Finding the share of Mg replaced by Cd at which Mg3Zn5O8 (Pm) reaches a given mean nearest-neighbour distance

At what share of Mg replaced by Cd does the mean nearest-neighbour distance of Mg3Zn5O8 (Pm) reach 1.9704 Å, to within 0.0010 Å? We answer this with calculations using PBEsol in VASP. In this exercise the calculations can be carried out only at the settings 0, 33.3, 66.7 and 100 %, so the answer must be chosen from among these values.

We begin at 66.7 % and obtain 1.9911 Å. That lies too high, but with only one result we cannot yet tell which way to move. A second run at 100 % gives 1.9998 Å.

That step made things worse, so the next setting, 0 %, lies on the other side. It gives 1.9703 Å. The result lies within the tolerance, and the search for 1.9704 Å is complete after three runs.